At what biaxial strain in the (001) plane does the volume per atom of CoF2 (P4_2/mnm) reach 11.06 Å³, within 0.02 Å³? Calculations with r2SCAN in VASP are used to answer this. The available settings are limited to -3.6, -2.4, -1.2 and 0 %.

A first calculation at 0 % gives 11.52 Å³. So far the value is too high. The next setting, −1.2 %, is chosen on the side indicated by the fact that stretching a crystal usually gives it more volume, and it gives 11.37 Å³.

The last two runs, joined by a straight line, point to about −3.7 %. At −3.6 %, the nearest available setting, the result is 11.07 Å³. With this result inside the tolerance, the search is complete after three runs.